**A search over the pressure for a wanted minimum direct gap of Cs2SnCl6 (Fm-3m)**

For Cs2SnCl6 (Fm-3m), the pressure is to be found at which the minimum direct gap comes to 2.54 eV ± 0.01 eV. Each setting is calculated with WC in ABINIT 10.8.3. The geometries come from a prior relaxation with r2SCAN, a method other than the one used for the properties. Calculations are available only at the following settings: 0, 0.5, 1 and 2 GPa.

Starting at 2 GPa, the result is 2.45 eV. At the outer end of the range, the first run fell short of the target. This leaves one direction open, and the protocol continues with 0.5 GPa. The value obtained there is 2.59 eV. Assuming a straight-line dependence through the last two runs, the target would be met at about 1.04 GPa. At 1 GPa, the nearest available setting, the result is 2.54 eV. The result lies close enough to the target of 2.54 eV, and the search stops after three runs.